## Adjusting biaxial strain in the (0001) plane to reach a target density in KAlMo2O8 (P-3m1)

For KAlMo2O8 (P-3m1), the biaxial strain in the (0001) plane is varied until the density comes to 3.169 g/cm³ within 0.007 g/cm³, with each run calculated by PET-OMat-S in UPET. We can run the calculations at -2.4, -1.2, 0, +1.2 and +2.4 %, and at no other settings.

Starting at 0 %, the calculation gives 3.208 g/cm³. At present the value is too high. Physics tells us that stretching a crystal usually lowers its density, so +2.4 % comes next. Its result is 3.123 g/cm³.

The linear estimate through the last two points is about +1.1 %. At +1.2 %, the nearest setting available, the result is 3.166 g/cm³. This lies within the tolerance, so the search ends here.